**Locating the biaxial strain in the (0001) plane at which Al2Ga3Sb5 (R3m) attains a target volume per atom**

At which biaxial strain in the (0001) plane does Al2Ga3Sb5 (R3m) attain a volume per atom of 29.84 Å³ (tolerance 0.10 Å³)? This is addressed with PET-MAD-S 1.6 calculations performed in UPET. Calculations are available only at the following settings: 0, +1.5, +3 and +4.5 %.

Starting at 0 %, the calculation returns 29.15 Å³.

The result so far is too low. Given that stretching a crystal usually gives it more volume, +1.5 % is chosen next and yields 29.80 Å³. This meets the target of 29.84 Å³ within tolerance, and the search stops.